We search for the biaxial strain in the (0001) plane at which the density of WSe2 (P6_3/mmc) reaches 9.37 g/cm³ within 0.03 g/cm³, using LDA calculations in VASP 6.6.1. The available settings are limited to -2, -1, 0, +1 and +2 %.

A first run at 0 % gives a value of 9.65 g/cm³. So far the result is too high. From physics, stretching a crystal usually lowers its density. This points to +1 %, and the run gives 9.50 g/cm³.

From a straight line through the two most recent runs, the target lies at roughly +1.9 %. At +2 %, the closest available setting, we find 9.36 g/cm³. The search therefore ends after three runs, since the result falls within the tolerance.